**TiTaNb2Cu4 (P4mm): pressure required for a given volume per atom**

This report covers a search for the pressure that gives TiTaNb2Cu4 (P4mm) a volume per atom of 14.53 Å³ within 0.06 Å³, based on r2SCAN calculations in VASP. Runs can only be made at the following settings: 0, 4, 8 and 16 GPa.

The initial calculation is made at 8 GPa and returns 14.23 Å³. The result so far is too low, and pressure lowers the volume per atom. On that basis the search continues with 4 GPa, which returns 14.52 Å³. This is within tolerance of the target, and the search ends.